Our goal is a crystal with a maximum zone-centre phonon frequency without LO shift of 786 cm⁻¹, within 20 cm⁻¹, chosen from 10 crystals of four elements. The calculations use SevenNet-0 in SevenNet 0.13.0, and we run them for one candidate at a time. To guide the search, we can use the mean atomic mass, which is known for all candidates. Here it is:

```
candidate,mean atomic mass (u)
Na2GaBC2 (P-6m2),25.1
MnCoNiPt (Pmmm),91.9
BaSrZr2Te6 (P-6m2),117.3
PdRu3SiGe3 (Pm),82.0
HfSnPb2O6 (Pmm2),80.8
Mg3CdTe2S2 (Cmm2),63.1
Mn2Fe3Ni4Pd (P4mm),61.9
InCuAuPd (P3m1),120.4
GeSnSeS3 (Ima2),61.1
Sr3ZrOsO7 (I4mm),54.7
```

Let us use what is already known about crystals of four elements. For these crystals, earlier results show that a higher mean atomic mass mostly comes with a lower maximum zone-centre phonon frequency without LO shift, and this helps us decide which candidate to try.

To begin, we calculate Sr3ZrOsO7 and obtain a maximum zone-centre phonon frequency without LO shift of 676 cm⁻¹. Since the value is too low, a crystal with a lower mean atomic mass is chosen next. This is Na2GaBC2, with 25.1 u, and it gives 798 cm⁻¹. This matches the target of 786 cm⁻¹, so this crystal is the one we were looking for. The search took two runs.